We want to find the pressure at which SiO2 (Pa-3) has a lattice parameter a of 4.3669 Å, give or take 0.0009 Å. The runs use non-SCC DFTB in DFTB+ 25.1. The settings available for a run are 0, 1.5, 3 and 6 GPa, and nothing in between.

At 0 GPa, the first calculation comes out at 4.3769 Å. We know that pressure usually shortens the lattice parameters. With the current value too high, the workflow steps to 1.5 GPa and obtains 4.3722 Å. Going by a straight line through the two latest results, the target should be at roughly 3.2 GPa. So we take 3 GPa, the nearest available, and obtain 4.3674 Å. Since the value is within the tolerance, the workflow stops at this point.